# Selecting from crystals of two elements by band gap

This search covers 12 crystals of two elements. We seek a band gap of 6.420 eV within 0.300 eV. Each candidate is calculated in turn with HSE06@PBE in GPAW. The crystal structures were relaxed with r2SCAN beforehand.

For each candidate, the known mean atomic mass is given below.

```
candidate,structure,mean atomic mass (u)
SiGe2,I4_1/amd,57.8
LiCl,NiAs type,21.2
La2O3,Pbcn,65.2
GeO2,Fd-3m,34.9
BP,wurtzite,20.9
TaN,I4_1md,97.5
SiSn,I2_12_12_1,73.4
SiO2,P3_121,20.0
Rb2S,antifluorite,67.7
InP,R-3m,72.9
SiO2,I4_1/amd,20.0
SiO2,I4/mmm,20.0
```

Among crystals of two elements, those with a higher mean atomic mass mostly have a smaller band gap, according to earlier results. The search uses this trend. First, InP: the band gap is 1.155 eV. Since the value is too low, we try LiCl. Its mean atomic mass of 21.2 u is lower. The result is 6.438 eV. This crystal matches the target of 6.420 eV. No further candidates are needed.